## Hunting through crystals that contain silicon for a target minimum direct gap

The task: find among 11 crystals that contain silicon one whose minimum direct gap is 2.14 eV, within 0.20 eV. I worked through the candidates one at a time with LDA in GPAW. Here is the formation energy of each candidate, as found in earlier calculations.

| candidate | structure | formation energy (eV/atom) |
|---|---|---|
| Zr2SiN4 | Pm | -1.43 |
| HfSiC2 | P6_3mc | -0.01 |
| ZrSiGe2O8 | Cmm2 | -2.62 |
| HfSiO4 | F-43m | -3.23 |
| SiSeS | P3m1 | -0.53 |
| LuTaSiGeO8 | I-4m2 | -2.99 |
| SnSiO4 | I-4 | -2.28 |
| SiPbF6 | R-3 | -3.07 |
| Si3N4 | P31c | -1.40 |
| Si7SnC8 | P3m1 | -0.06 |
| SiO2 | P6_222 | -3.03 |

Among crystals that contain silicon, earlier results suggest that a higher formation energy mostly goes with a smaller minimum direct gap. That gave me a way to choose. The first candidate is SnSiO4, and its minimum direct gap comes out as 3.66 eV. Since the value is too high, I chose Zr2SiN4, with a formation energy of -1.43 eV/atom, which is higher. The result is 2.06 eV. This is the crystal I was looking for, and the search ends after two runs.